Which of 8 germanium-doped crystals that contain silicon has a change in volume per atom of 0.487 %, to within 0.040 %? Calculations with PET-OMat-S in UPET, one candidate at a time, answer this. Earlier calculations provide the distance to the site's neighbours for every candidate, shown here.

| candidate | crystal structure | defect | mean distance to neighbours (Å) |
|---|---|---|---|
| Zn2SiO4 | I-42d | Ge-doped, cell of 28 atoms | 1.78 |
| FeSi | CsCl type | Ge-doped, cell of 32 atoms | 2.42 |
| Y2Si2O7 | C2/m | Ge-doped, cell of 33 atoms | 1.76 |
| Sr3SiO | Pnma | Ge-doped, cell of 40 atoms | 3.38 |
| NbPt2Si3 | Pmc2_1 | Ge-doped, cell of 24 atoms | 2.68 |
| WMoSi4 | Imma | Ge-doped, cell of 36 atoms | 2.66 |
| MgSiO3 | C2/c | Ge-doped, cell of 60 atoms | 1.78 |
| HfNi2Si2 | I4/mmm | Ge-doped, cell of 45 atoms | 2.33 |

The choice is guided by earlier results for germanium-doped crystals that contain silicon, in which candidates with a larger distance to the site's neighbours mostly have a smaller change in volume per atom.

1. Starting with Ge-doped FeSi, the result is 0.944 %.
2. Too high, then, so we look for a larger distance to the site's neighbours and pick Ge-doped WMoSi4 (2.66 Å). The result is 0.501 %.

That matches the target of 0.487 %, and the search stops after two runs.